**Selecting from crystals that contain tungsten by band gap**

We now ask which of 12 crystals that contain tungsten has a band gap of 0.96 eV, within 0.02 eV, calculating the band gap for one candidate at a time with GLLB-SC in GPAW 26.7.0. The crystal structures used here had been relaxed beforehand with rev-vdW-DF2.

The mean atomic mass of each candidate is known beforehand and is listed below.

<table>
<tr><th>candidate</th><th>mean atomic mass (u)</th></tr>
<tr><td>W2Mo2Te5S3 (Pm)</td><td>107.81</td></tr>
<tr><td>W3MoS8 (Pmm2)</td><td>75.33</td></tr>
<tr><td>WMoO6 (Pm)</td><td>46.97</td></tr>
<tr><td>W4Te7S (Pm)</td><td>138.38</td></tr>
<tr><td>W3MoTe6Se2 (Pmm2)</td><td>130.92</td></tr>
<tr><td>WMoSe3S (P3m1)</td><td>91.46</td></tr>
<tr><td>WMo3S8 (Pmm2)</td><td>60.68</td></tr>
<tr><td>WMo3Te6Se2 (Pmm2)</td><td>116.27</td></tr>
<tr><td>W3MoTe2SeS5 (Pm)</td><td>95.16</td></tr>
<tr><td>WMoTe3Se (Pmm2)</td><td>123.59</td></tr>
<tr><td>WTeSe (P-3m1)</td><td>130.14</td></tr>
<tr><td>WMoS4 (P-3m1)</td><td>68.01</td></tr>
</table>

Our choice is guided by earlier results for crystals that contain tungsten, in which a higher mean atomic mass mostly went along with a smaller band gap.

For the first candidate, WMoS4, the band gap comes to 1.37 eV. Since the result is too high, WMoSe3S comes next. Its mean atomic mass of 91.46 u is higher. The calculation gives 1.16 eV. The straight line through the two most recent results reaches the target at a mean atomic mass of about 113.79 u. Choosing the nearest remaining crystal, WMo3Te6Se2 with 116.27 u, we find 0.95 eV. Since this is within the tolerance of the target, this crystal is the one we were looking for.